The aim is to find, among 9 crystals that contain boron, one with a band gap of 10.6 eV within 0.1 eV. Candidates are calculated one by one using G0W0@PBEsol in VASP 6.6.1. The crystal structures were relaxed beforehand with r2SCAN. The table below gives the known mean atomic mass of every candidate.

| candidate | structure | mean atomic mass (u) |
|---|---|---|
| Ga2InBN4 | P3m1 | 40 |
| AgSiBO4 | I-4 | 30 |
| AlBP2 | Pmn2_1 | 25 |
| AlInBP3 | Cm | 41 |
| BPO4 | I-4 | 18 |
| AlBPN | P3m1 | 21 |
| BAs | R-3m | 43 |
| InBN2 | P-4m2 | 38 |
| Al3B3SbP2N3 | P31m | 28 |

In earlier results for crystals that contain boron, crystals whose mean atomic mass is higher mostly have a band gap that is smaller. This trend steers the search.

1. The first candidate is AlInBP3, with a calculated band gap of 1.3 eV.
2. As the value falls short of the target, a crystal with a lower mean atomic mass is chosen next. This is AlBPN, at 21 u, and the result is 2.2 eV.
3. The result lies below the target. We therefore move to a lower mean atomic mass and try BPO4 (18 u), which gives 10.6 eV.

That matches the target within the tolerance, and the search stops.